The aim is to find the biaxial strain in the (0001) plane at which Ni3TeO6 (R3) has a volume per atom of 10.00 Å³, to within 0.02 Å³. Runs are made with r2SCAN in VASP. Only the following settings can be run: -3, -2, -1 and 0 %.

Starting at 0 %, the value comes out as 10.32 Å³. The value so far is too high. Since stretching a crystal usually gives it more volume, the next setting should lie on the side that corrects this, so the next run uses -1 %. It gives 10.21 Å³. Drawing a straight line through the last two points puts the target near -2.9 %. We run at -3 %, the closest setting, and get 9.99 Å³. Since this lies within the tolerance, the setting is accepted and the search ends.

The runs made so far are gathered in the following table, in order.

| strain (%) | volume per atom (Å³) |
|---|---|
| 0 | 10.32 |
| -1 | 10.21 |
| -3 | 9.99 |